At which strain along [001] under uniaxial stress does the effective electron mass of B3AsO6 (C2) come to 1.43 mₑ, within 0.01 mₑ? We settle this by calculations with PBEsol in SIESTA. The crystal structures had been relaxed beforehand with r2SCAN. Calculations are available only at the following settings: 0, +1, +2 and +3 %.

The first run, at 0 %, gives 1.36 mₑ.

The opening run was placed at the edge of the range of settings. Its result fell short of the target, which leaves only the settings on one side to explore. Moving to +1 % gives 1.40 mₑ.

Drawing a straight line through the two most recent results, the target lies at roughly +1.8 %. At the nearest setting, +2 %, the result is 1.43 mₑ.

With that, the target is met within the tolerance, and the search ends.